**A target effective electron mass among crystals that contain magnesium**

Which of 10 crystals that contain magnesium has an effective electron mass of 0.336 mₑ, within 0.020 mₑ? We calculate the effective electron mass for one candidate at a time, using GLLB-SC in GPAW. These results rest on structures relaxed with PBEsol, which is another method than the one used here.

Before we begin, it helps to see what is known. Earlier calculations give the following minimum direct gaps for the candidates.

```
candidate,minimum direct gap (eV)
Mg2Cd4Te3Se3 (P3m1),1.38
MgZn5Te3S3 (P3m1),1.11
MgScSe2I (I-4m2),3.78
MgBeSe2 (P3m1),4.60
MgGeN2 (I-42d),4.54
CaMg3H8 (Immm),6.36
Mg6ZnCdO8 (P4/mmm),4.86
Ca2MgHgI2N2 (Cmm2),2.51
Mg3PbTe2Se2 (Cm),3.41
MgSiN2 (Pna2_1),7.06
```

In earlier results for crystals that contain magnesium, crystals with a larger minimum direct gap mostly show a larger effective electron mass. The choice of candidate follows this trend. We start the search with MgGeN2 and obtain 0.274 mₑ. The result falls short of the target. So we look for a larger minimum direct gap and take Mg6ZnCdO8, with 4.86 eV. Its result is 0.323 mₑ. This crystal meets the target of 0.336 mₑ. The search took two runs.